**Which of the point defects in crystals that contain selenium has the wanted change in volume per atom**

Using r2SCAN+D3(BJ) in VASP, we calculate the change in volume per atom of 12 point defects in crystals that contain selenium one by one until a value of -2.243 %, within 0.100 %, is found. The following table gives the distance to the site's neighbours for each candidate. All values come from earlier calculations.

| candidate | crystal structure | defect | mean distance to neighbours (Å) |
|---|---|---|---|
| GaIn3TeSe3 | P3m1 | I-doped, cell of 32 atoms | 2.86 |
| NbMoSe3S | P3m1 | As-doped, cell of 36 atoms | 2.55 |
| NbMoSe4 | P-6m2 | W-doped, cell of 24 atoms | 2.54 |
| HfSeS | P3m1 | P-doped, cell of 27 atoms | 2.53 |
| NbWMo2Se8 | Pmm2 | Sb-doped, cell of 24 atoms | 2.83 |
| NbW3SeS7 | P3m1 | 4.76% Sb | 2.77 |
| HgSe | P3_221 | Ge-doped, cell of 24 atoms | 2.54 |
| ZrHfTi2Se8 | P3m1 | 12.5% P | 2.47 |
| BiSbTe2Se | R3m | I-doped, cell of 30 atoms | 3.24 |
| Sn2Se3S | Pc | 12.5% Sb | 2.72 |
| In2SeS | P3m1 | 25% Bi | 2.97 |
| ZrPt2Se6 | P-3m1 | Hf-doped, cell of 36 atoms | 2.66 |

To guide the choice, we rely on earlier results for point defects in crystals that contain selenium: in these, a larger distance to the site's neighbours is mostly found together with a larger change in volume per atom. The search opens with Sn2Se3S with 12.5% Sb, which gives -0.042 %. Since the value is too high, we choose ZrHfTi2Se8 with 12.5% P, which has a smaller distance to the site's neighbours of 2.47 Å. The calculation yields -2.307 %. This crystal therefore meets the target of -2.243 % within the tolerance, and the search ends after two runs.